This report tracks a search for the biaxial strain in the (010) plane that brings the volume per atom of CuC2S2N2 (P-1) to 17.29 Å³ within 0.04 Å³, using PBE+D3(BJ) in VASP 6.6.1. The available settings are limited to -1, 0, +1 and +2 %.

The first result, at 0 %, is 16.74 Å³. It is known that stretching a crystal usually gives it more volume. With the value too low, the next setting is +1 %, and it gives 17.00 Å³. A straight line through the last two runs reaches the target at about +2.1 %. The nearest available setting, +2 %, gives 17.27 Å³. The target, 17.29 Å³, is met within tolerance. Search complete.